To find the biaxial strain in the (0001) plane that brings the strain normal to the plane of MoS2 (P6_3/mmc) to −0.34 % (within 0.09 %), I ran a series of LDA calculations with VASP 6.6.1. The choice is limited to -2, -1, +1 and +2 %, so any answer has to be one of those.

I started at −1 %, which gives 0.47 %. The value so far is too high. Since a crystal that is stretched in a plane usually gets thinner across it, the next setting to try is +1 %, and that gives −0.40 %. This is within tolerance. The answer is +1 %, giving −0.40 %, found after two runs.